Searching crystals of space group I-4m2 for a target basal-plane lattice thermal conductivity at 300 K

There are 13 crystals of space group I-4m2 to choose from. We want one with a basal-plane lattice thermal conductivity at 300 K of 11 W/(m K), give or take 1 W/(m K). Each candidate is calculated in turn with PBEsol in VASP. Past calculations have worked out the Debye temperature for each of these crystals. The table below collects them.

```
candidate  elastic Debye temperature (K)
Cd3SeS2                            204.4
Zn2HgTe3                           186.5
Mg2CdS3                            283.2
Zn2CdS3                            296.6
Ga5In3Sb8                          219.1
AlIn2As3                           271.6
Al2InP2N                           432.9
Ga3As2P                            361.6
Mg3TeSe2                           216.5
Al2GaP3                            489.4
B3PN2                             1450.6
Zn2CdSeS2                          271.8
AlIn2AsP2                          313.7
```

Earlier results give a useful hint, at least for crystals of space group I-4m2. The Debye temperatures and basal-plane lattice thermal conductivities at 300 K mostly move together. So a candidate with a higher Debye temperature likely has a higher basal-plane lattice thermal conductivity at 300 K. We start with Cd3SeS2. The result is 9 W/(m K). That falls short. Next is Mg3TeSe2, whose Debye temperature is higher at 216.5 K. The calculation yields 9 W/(m K). That is too low. So the next crystal should have a higher Debye temperature. We pick AlIn2As3, with 271.6 K. It gives 17 W/(m K). That is too high. So the next crystal should have a lower Debye temperature. We pick Ga5In3Sb8, with 219.1 K. It gives 11 W/(m K). This is the crystal the search was looking for.